**Selection of a crystal by ionisation energy among films that contain hydrogen**

Among 11 films that contain hydrogen, one with an ionisation energy of 4.86 eV (tolerance 0.06 eV) is sought. Each candidate is calculated in turn at the HSE06@PBE level in GPAW. The input structures were relaxed with r2SCAN prior to this work.

Values of band gap for each candidate, from earlier calculations, are listed below.

```json
[
  {"candidate": "CdHClO(11-20)", "crystal structure": "P6_3mc", "film": "3.7 Å", "band gap (eV)": 5.05},
  {"candidate": "Cs3HF2(001)", "crystal structure": "Immm", "film": "6.4 Å", "band gap (eV)": 3.64},
  {"candidate": "LaHS(100)", "crystal structure": "P4/nmm", "film": "12.2 Å", "band gap (eV)": 1.70},
  {"candidate": "CaH2(010)", "crystal structure": "Pnma", "film": "7.1 Å", "band gap (eV)": 4.28},
  {"candidate": "NaHO(010)", "crystal structure": "P2_1/m", "film": "5.1 Å", "band gap (eV)": 4.09},
  {"candidate": "Li4HN(110)", "crystal structure": "I4_1/a", "film": "6.8 Å", "band gap (eV)": 2.73},
  {"candidate": "Si2Ge2H(0001)", "crystal structure": "–", "film": "13 Å, H-capped, H at the surface", "band gap (eV)": 1.29},
  {"candidate": "Li4PH(001)", "crystal structure": "I4_1/a", "film": "12.1 Å", "band gap (eV)": 2.06},
  {"candidate": "NaLiSiH6(110)", "crystal structure": "F-43m", "film": "5.0 Å", "band gap (eV)": 3.23},
  {"candidate": "SrCaOsH6(110)", "crystal structure": "F-43m", "film": "10.4 Å", "band gap (eV)": 3.05},
  {"candidate": "SrGaSiH(11-20)", "crystal structure": "P3m1", "film": "4.2 Å", "band gap (eV)": 1.10}
]
```

In earlier results for films that contain hydrogen, band gap and ionisation energy mostly increase together. Candidates are chosen accordingly.

Starting with NaLiSiH6(110), the result is 5.64 eV.

Above target. Next is Li4HN(110), with a smaller band gap (2.73 eV). Result: 4.12 eV.

A linear estimate from the last two results gives a band gap of roughly 2.97 eV. The closest remaining candidate is SrCaOsH6(110) (3.05 eV), with a result of 4.76 eV.

The three runs completed do not yield the wanted crystal. Taken together with the search rule, they bound its band gap between 3.05 eV and 3.23 eV. None of the candidates not yet computed has a band gap in that interval, so the search stops here. The closest result was SrCaOsH6(110)'s, at 4.76 eV.